The task is to find, among 14 crystals of four elements, a crystal with a maximum zone-centre phonon frequency without LO shift of 107.33 cm⁻¹ give or take 20.00 cm⁻¹. We work through the candidates one by one, using PBE in CP2K.

Earlier calculations provide the volume per atom of every candidate, as listed here.

| candidate | structure | volume per atom (Å³) |
|---|---|---|
| Sr2HfTiO6 | I4/m | 13.1 |
| Ti2NbVSi4 | Pmmm | 14.6 |
| Ba2HfTiSe6 | Fm-3m | 27.8 |
| GaGeSbS4 | I-4m2 | 21.7 |
| BaPbPI | Pmm2 | 49.9 |
| K2LaAlTe4 | C2/m | 35.9 |
| GaB2Sb2As | P3m1 | 20.5 |
| Zr2HfNbS8 | Pmm2 | 20.3 |
| Al2InAsP2 | P3m1 | 23.6 |
| GePbB2O6 | R-3 | 11.6 |
| Cs2SnPbI6 | P4/mmm | 52.2 |
| AlInAsP | R3m | 25.0 |
| CdHgSeS | P3m1 | 28.6 |
| CuAgGeS3 | Cm | 21.0 |

When choosing among crystals of four elements, it helps that a larger volume per atom has mostly gone with a lower maximum zone-centre phonon frequency without LO shift in earlier results for such crystals. We let this guide the search. We begin with K2LaAlTe4, which gives 236.47 cm⁻¹. The result is above the target. We therefore move to a larger volume per atom and try BaPbPI (49.9 Å³), which gives 249.23 cm⁻¹. With BaPbPI we ended up further from the target, contrary to the rule of thumb. Clearly volume per atom does not decide everything, and we continue. We are too high, which points to a crystal with a larger volume per atom. With 52.2 Å³, Cs2SnPbI6 fits, and it gives 109.23 cm⁻¹. This crystal matches the target of 107.33 cm⁻¹, so the search ends after three runs.